Let's find which of 10 crystals of four elements reaches a maximum zone-centre phonon frequency without LO shift of 179.2 cm⁻¹, within 30.0 cm⁻¹. The maximum zone-centre phonon frequency without LO shift of each candidate comes from LDA in VASP, one at a time.

We can start from what earlier calculations tell us, namely the volume per atom of each candidate:

```
candidate	structure	volume per atom (Å³)
GaInAsN	P3m1	18.01
CsSnI2Br	P4/mmm	41.77
Cs2SnI5Br	I4mm	38.96
GaIn2SbAs2	P3m1	27.66
Li2HfMoO6	R-3	10.32
ZrTiSn2O6	P4mm	12.94
YInAg2S4	I-4	23.97
ScInCdO4	R3m	13.32
AlInAsP	R3m	23.59
BaCuTeF	P4/nmm	21.25
```

We can lean on what is known for crystals of four elements. There, those with a larger volume per atom have mostly shown a lower maximum zone-centre phonon frequency without LO shift, and this guides the choice.

1. We start with ScInCdO4, and its maximum zone-centre phonon frequency without LO shift comes out at 609.8 cm⁻¹.
2. We're over the target, so the next candidate should have a larger volume per atom. GaIn2SbAs2 has 27.66 Å³, and it comes out at 244.8 cm⁻¹.
3. Too high. We go to a larger volume per atom and take Cs2SnI5Br, whose volume per atom is 38.96 Å³. That gives 184.5 cm⁻¹.

That is within the tolerance, so this crystal is the one we were looking for, found after three runs.